At which strain along [100] under uniaxial stress does the volume per atom of Na2SO4 (Fddd) reach 11.99 Å³, within 0.01 Å³? Calculations with LDA in GPAW answer this. Runs can only be done at 0, +1, +2 and +3 %. Nothing in between is available.

We start at +1 % and obtain 11.93 Å³.

We know that stretching a crystal usually gives it more volume. With the value so far too low, the next setting to try is +2 %. It gives 11.99 Å³.

That is close enough to the target of 11.99 Å³, so the search stops here after two runs.